In this exercise, the biaxial strain in the (010) plane is varied until the volume per atom of KLaSn2O6 (Amm2) equals 13.699 Å³ within 0.040 Å³. The values are calculated with PET-OMat-S using UPET. The admissible settings for a run are -2, -1, 0, +1 and +2 %. No other values can be treated.

We begin at 0 %, which yields 13.895 Å³.
Because stretching a crystal usually gives it more volume, a result that is too high tells us on which side of the current setting to look. The next run uses -1 % and yields 13.713 Å³.
At -1 % we obtain 13.713 Å³, which is within the required tolerance of the target. This concludes the search after two runs.